Which of the crystals of the Cu3Au type that contain silver has the wanted formation energy

The task is to find, among 11 crystals of the Cu3Au type that contain silver, a crystal with a formation energy of 0.1993 eV/atom, within 0.0200 eV/atom. We calculate the formation energy for one candidate after another, with PET-OMat-S in UPET.

Before starting, it helps to recall the mean nearest-neighbour distance of the candidates, known from earlier calculations:

| candidate | mean nearest-neighbour distance (Å) |
|---|---|
| HfAg3 | 2.9968 |
| Nb3Ag | 2.9499 |
| AgPt3 | 2.8272 |
| AgIr3 | 2.7782 |
| Ag3Ir | 2.8711 |
| Co3Ag | 2.6116 |
| Ta3Ag | 2.9409 |
| Ag3Rh | 2.8748 |
| Ag3Sb | 3.0325 |
| AgAu3 | 2.9350 |
| AgW3 | 2.8389 |

In earlier results for crystals of the Cu3Au type that contain silver, crystals whose mean nearest-neighbour distance is larger mostly have a formation energy that is lower. This gives us a reasonable order in which to try the candidates.

We start the search with AgAu3 and obtain -0.0574 eV/atom.

That lies below the target, so we look for a smaller mean nearest-neighbour distance. The choice is AgIr3, whose mean nearest-neighbour distance is 2.7782 Å, and the result is 0.4631 eV/atom.

A linear estimate gives a mean nearest-neighbour distance of about 2.8577 Å. Among the remaining candidates, Ag3Ir comes closest at 2.8711 Å. It gives 0.3983 eV/atom.

Since the value is too high, the next candidate should have a larger mean nearest-neighbour distance. We take Ag3Rh, with 2.8748 Å, which gives 0.2072 eV/atom.

With this, the target of 0.1993 eV/atom is met, and the search among the crystals ends.